## Search over strain along the line at right angles to a shortest lattice vector under uniaxial stress for a chosen band gap of GaIn3Te2Se2 (single layer)

Which strain along the line at right angles to a shortest lattice vector under uniaxial stress gives GaIn3Te2Se2 (single layer) a band gap of 1.261 eV, within 0.004 eV? Each run is a PBEsol calculation in VASP 6.6.1. Runs are limited to -2, -1, 0, +1 and +2 %.

Starting at 0 %, the result is 1.233 eV. Too low. One run does not show which way to go, so a second run is made at +1 %: 1.207 eV. From a linear estimate, the target lies at about -1.1 %. Running the nearest setting, -1 %: 1.251 eV. The last step moved toward the target but fell short, so -2 % is next. It gives 1.262 eV. This meets the target within the tolerance, and no further runs are needed. Interpolated, the setting for exactly 1.261 eV is about -1.91 %.